**The biaxial strain in its plane that gives ZrTiSe4 (single layer) a chosen density of states at the Fermi level**

At which biaxial strain in its plane does the density of states at the Fermi level of ZrTiSe4 (single layer) reach 0.084 states/eV per atom? A deviation of 0.003 states/eV per atom is allowed. The runs use PBE+SOC in GPAW. The crystal structures were relaxed beforehand with PBE. The settings at which a calculation may be performed are restricted to -1.6, -0.8, 0, +0.8 and +1.6 %.

The first run is at 0 %. It gives 0.103 states/eV per atom. This is too high. One run does not show which way to go. So the second run is at -1.6 %. It gives 0.174 states/eV per atom. A linear estimate from the last two runs points to about +0.43 %. The run at +0.8 % is the nearest possible. Its value is 0.086 states/eV per atom. The value is close enough to the target. No further runs are needed.